### What share of In replaced by Ga brings the maximum zone-centre vibration frequency of InSb (zinc blende) to a target value

Using LDA in VASP, I searched for the share of In replaced by Ga at which InSb (zinc blende) has a maximum zone-centre vibration frequency of 205 cm⁻¹, within 2 cm⁻¹. Settings other than 0, 25, 50, 75 and 100 % could not be run, so only those values are covered.

Starting at 25 %, the result is 198 cm⁻¹. The result falls short, but one point can't tell which way to move. At 0 %, the second run gives 177 cm⁻¹. On the other side, at 50 %, the result is 204 cm⁻¹. Close enough: the result is within tolerance, and three runs were needed in total.